The question considered here is which of 13 crystals of three elements reaches a mean nearest-neighbour distance of 2.5519 Å to within 0.0500 Å. Calculations in CP2K with LDA address it, candidate by candidate.

The following table lists the known mean atomic mass of each candidate.

```
candidate	structure	mean atomic mass (u)
Al3BN4	P-43m	18.5
Cd2HgS3	Imm2	86.9
GeBi2I2	R-3m	148.9
MoAsI	Pnma	99.3
B8AsN7	Fmm2	16.2
ZnNiSn2	P-3m1	90.4
GaIn2As3	Imm2	87.4
Cd3Se2S	Immm	87.9
SiPb2C2	R3m	93.3
GaInSb2	C222	107.0
Y2Ge2Te5	P-3m1	106.8
SnSbCl	P3m1	92.0
Al3GaSe6	Cm	62.4
```

As earlier results for crystals of three elements show, those with a higher mean atomic mass mostly have a larger mean nearest-neighbour distance as well, and this relationship informs the order in which candidates are examined.

1. The search begins with GeBi2I2, for which the calculation gives 3.0307 Å.
2. This value is too high, so a crystal with a lower mean atomic mass is considered next: GaInSb2, whose mean atomic mass is 107.0 u. It gives 2.8638 Å.
3. Linear estimation from the two latest results indicates a mean atomic mass of about 28.7 u. Of those remaining, Al3BN4 (18.5 u) is the nearest, and it gives 1.7213 Å.
4. The straight line defined by the last two results reaches the target at a mean atomic mass of approximately 82.8 u. The next calculation is therefore made for Cd2HgS3, whose mean atomic mass of 86.9 u is closest, and gives 2.5135 Å.

This crystal is therefore the one that was sought, and the search ends after four runs.